To identify which of 13 crystals of three elements reaches a formation energy of -0.747 eV/atom, within 0.070 eV/atom, the candidates are calculated in turn with PBEsol+D3(BJ) in SIESTA. For each candidate, the mean nearest-neighbour distance from earlier calculations is shown in the table.

```
candidate,mean nearest-neighbour distance (Å)
ZnGeO3 (R-3),1.907
ZnHgS2 (Cm),2.386
AlIn2Sb3 (P3m1),2.724
MgPbP2 (I-42d),2.541
In2PBr (Pmn2_1),2.638
GaInTe2 (R3m),2.672
Ga2InSb3 (Imm2),2.659
Hg2SeS (P3m1),2.560
ZnHgSe2 (P-4m2),2.499
GaCuTe2 (I-42d),2.552
Zn4SeS3 (P-43m),2.337
MgSnO3 (R32),2.050
Na5Li3Te4 (P-43m),2.950
```

Earlier results for crystals of three elements indicate that a larger mean nearest-neighbour distance mostly comes with a higher formation energy, and the candidates are chosen with this in mind. As the first candidate, AlIn2Sb3 is calculated, and its formation energy comes out as -0.003 eV/atom. The result exceeds the target, and a candidate with a smaller mean nearest-neighbour distance is therefore chosen, namely ZnHgS2 (2.386 Å). It yields -0.568 eV/atom. Linear estimation from the last two results gives a mean nearest-neighbour distance of about 2.279 Å. The nearest remaining candidate, Zn4SeS3 (2.337 Å), is calculated and gives -0.706 eV/atom. The crystal sought is thus found after three runs.